The task is to pick, from 14 crystals of space group P-3m1, the one whose maximum zone-centre phonon frequency without LO shift is 159.5 cm⁻¹ within 20.0 cm⁻¹. We work through the candidates one by one, using MACE-MPA-0 in MACE. From earlier calculations, we already know the mean nearest-neighbour distance of each candidate. They are listed here.

```
candidate    mean nearest-neighbour distance (Å)
Pb3Te2Se                                  3.2073
Cu3AuSn4                                  2.6522
CaSi2Ge2                                  2.6007
TaMoC2                                    2.2330
GeSn2S3                                   2.8379
LuScTi2O6                                 2.0359
CoAuSn2                                   2.6340
LuSc2N3                                   2.2895
CrAuSe2                                   2.6789
Hf4Cr2BN                                  2.4290
LiNiSn2                                   2.6480
ZnCu2SiO4                                 1.8712
CoCu2Ag3Sn6                               2.6855
CrAuS2                                    2.5203
```

For crystals of space group P-3m1, earlier results suggest that a larger mean nearest-neighbour distance usually goes with a lower maximum zone-centre phonon frequency without LO shift. This helps us decide which candidate to try.

Our first calculation is for CaSi2Ge2, with a result of 258.3 cm⁻¹. Too high. The next candidate should have a larger mean nearest-neighbour distance, so we take GeSn2S3, at 2.8379 Å, and get 236.6 cm⁻¹. To bring the value down toward the target, we try Pb3Te2Se, with a larger mean nearest-neighbour distance of 3.2073 Å. The result is 153.8 cm⁻¹. This is within the tolerance of the target, so this crystal is the one we were looking for.